A minimum direct gap of 1.38 eV, within 0.06 eV, is sought among 12 crystals of space group P3m1, calculating the candidates one by one with G0W0@LDA in ABINIT 10.8.3. Before these calculations, the structures were relaxed with PBEsol. The table gives the known mean atomic mass of each candidate.

| candidate | mean atomic mass (u) |
|---|---|
| Al2InSb3 | 89.01 |
| SrGaSiH | 46.61 |
| Al3Sb2As | 66.56 |
| AlGa2AsP2 | 50.55 |
| Ga2AsP | 61.34 |
| ZnCdHgS3 | 79.09 |
| MgZnO2 | 30.42 |
| Al2InAsP2 | 50.94 |
| GaInP2 | 61.62 |
| ZnSiN2 | 30.37 |
| BaZrS3 | 64.95 |
| Mg2AsCl | 39.75 |

Earlier results for crystals of space group P3m1 show that those with a higher mean atomic mass mostly have a smaller minimum direct gap. The choice of candidate follows this rule. First, Al2InSb3 is calculated, giving 1.07 eV. This result is too low, so a crystal with a lower mean atomic mass is taken next: ZnCdHgS3, with a mean atomic mass of 79.09 u. It gives 1.15 eV. Drawn through the last two results, a straight line meets the target at a mean atomic mass of about 50.57 u. Nearest among those left is AlGa2AsP2, at 50.55 u. It yields 2.10 eV. A linear estimate from the last two results places the target near a mean atomic mass of 72.18 u. The closest remaining candidate is Al3Sb2As (66.56 u), which gives 0.77 eV. A straight line through the last two results puts the target at a mean atomic mass of about 59.22 u. Of the crystals left, Ga2AsP comes nearest, at 61.34 u, and gives 1.27 eV. The result is too low, which points to a lower mean atomic mass. The next candidate is therefore Al2InAsP2, with a mean atomic mass of 50.94 u, and it gives 1.37 eV. With this value inside the tolerance, the search is complete after six runs.